Among 12 crystals of three elements, which one has a minimum direct gap of 10.8 eV, within 0.3 eV? Calculations with GLLB-SC in GPAW check one candidate at a time. All structures had been relaxed with r2SCAN first. That is a different method from the one used here. The candidates and their known mean atomic mass are listed here.

```
candidate	structure	mean atomic mass (u)
SiGe5N8	F-43m	35.95
SrCa2Sb2	P-3m1	82.26
BaSnO3	R-3	60.81
SiGe3O8	C2	31.16
Si3GeO8	P-4	23.74
CdSnO3	C2/m	55.82
ZnCd3Te4	Cm	114.13
Ga2HgSe4	I-4	93.70
Ag4TeSe	Pc	106.34
ZnBe2F6	C222	21.93
Ga2HgS4	Ama2	66.90
Hg2IF	I4mm	136.77
```

For crystals of three elements, those with a higher mean atomic mass mostly have a smaller minimum direct gap. This guides the choice. Ga2HgS4 is calculated first. Its minimum direct gap is 1.7 eV. The value is too low. A lower mean atomic mass should help, so we try ZnBe2F6 (21.93 u). It gives 10.9 eV. The result meets 10.8 eV. This is the crystal we sought, found after two runs.